At which biaxial strain in the (001) plane does the strain normal to the plane of Ti2Pd (I4/mmm) reach −1.840 %? A deviation of 0.200 % is allowed. The runs use PBEsol in the unnamed plane-wave code. The settings at which a calculation may be performed are restricted to -1.5, -0.75, +0.75 and +1.5 %.

The search begins at +0.75 %. There the value is −0.928 %.

So far the result was too high. It is known that a crystal that is stretched in a plane usually gets thinner across it. That pointed to +1.5 % as the next setting. The run gave −1.780 %.

The target is −1.840 %, and this is within the tolerance. We stop here.